We sought to identify which of 9 crystals that contain potassium has a shear modulus of 15 GPa, to within 3 GPa, by calculating the shear modulus of one candidate at a time with SevenNet-0 in SevenNet 0.13.0.

Values of formation energy for each candidate, taken from earlier calculations, are listed below.

```
candidate,formation energy (eV/atom)
KLaHf2O6 (Pmm2),-3.334
KLi4TaO5 (P-1),-2.313
K2O (P-3),-0.988
KHf2BiO6 (P4/mmm),-2.667
KMg2Zn2AsO3 (Amm2),-1.373
KLaZrSnO6 (I4/mmm),-2.677
KNaGa2O4 (P-1),-1.751
K2Si2Sn2O7 (P-3m1),-2.252
KYHf2O6 (P4/mmm),-3.227
```

In previous work on crystals that contain potassium, crystals with a higher formation energy were found for the most part to have a lower shear modulus. This observation informed the order in which candidates were examined.

We began with KNaGa2O4, for which the shear modulus was calculated to be 49 GPa. To lower the value, a candidate with a higher formation energy was selected. K2O, with −0.988 eV/atom, gave 5 GPa. Fitting a straight line to the last two results suggests a formation energy of roughly −1.161 eV/atom. KMg2Zn2AsO3, at −1.373 eV/atom, is the closest of the candidates left and gave 24 GPa. On the basis of the results obtained so far and the rule that guided the search, the sought crystal should have a formation energy between −1.373 eV/atom and −0.988 eV/atom. None of the untried candidates falls within this range. The closest value found was that of KMg2Zn2AsO3, at 24 GPa.